In this exercise, we look for the thickness of a film with (111) faces at which Cu2O (Pn-3m) has a band gap of 0.490 eV, to within 0.020 eV. The calculations use PBE in GPAW 26.7.0. The available runs cover 5, 7.5, 10 and 12.5 Å, and no other settings.

At 12.5 Å, the first calculation gives 0.435 eV. With 7.5 Å, the next run gives 0.537 eV. This is the only direction left, because the first run used the last setting at one end of the range and its value was too low. The target lies between the results at 7.5 Å and 12.5 Å, so the next run is at 10 Å, between the two. It gives 0.490 eV. This lies within the tolerance of the target, so no further runs are needed.